### The pressure that gives K6ZnSe4 (P6_3mc) a chosen lattice parameter a

Runs with PBE in VASP determine the pressure at which K6ZnSe4 (P6_3mc) has a lattice parameter a of 10.10 Å, within 0.01 Å. Runs are possible at 0, 0.5, 1 and 1.5 GPa only.

Starting at 0 GPa, the calculation gives 10.28 Å.

So far the result is too high, and pressure usually shortens the lattice parameters. The next run therefore uses 1 GPa and yields 10.15 Å.

The last two runs, joined by a straight line, point to about 1.38 GPa. The search takes 1.5 GPa, the nearest available, and obtains 10.10 Å.

This result is close enough to 10.10 Å, and the search ends after three runs.